Question: which of 11 crystals that contain selenium has a band gap of 0.878 eV, within 0.030 eV? The band gap is calculated for one candidate at a time with PBEsol+SOC in GPAW. The crystal structures had been relaxed with rev-vdW-DF2 before these calculations.

The mean atomic mass of every candidate is already known and is listed below.

```
candidate          mean atomic mass (u)
HfWSe4 (Pmn2_1)                  113.04
TaMoTe2SeS (P3m1)                107.19
WMoTe2SeS (P3m1)                 107.67
ZrMoTe2SeS (P3m1)                 92.23
Ge4SeS3 (Pm)                      58.21
Ge4Se3S (Pm)                      69.94
MoSe2 (P6_3/mmc)                  84.63
ZrWSe4 (Pmn2_1)                   98.49
PtWSe4 (Pmn2_1)                  115.80
Ge2SeS (Pmc2_1)                   64.07
GeSe (Pnma)                       75.80
```

Guided by earlier results for crystals that contain selenium, where a higher mean atomic mass mostly came with a smaller band gap, the search picks candidates accordingly. ZrWSe4 was calculated first and gives 0.000 eV. With the result too low, the search moves to Ge4SeS3, whose mean atomic mass is 58.21 u, a lower value. It yields 0.860 eV. Target of 0.878 eV met. This crystal is the one the search was after.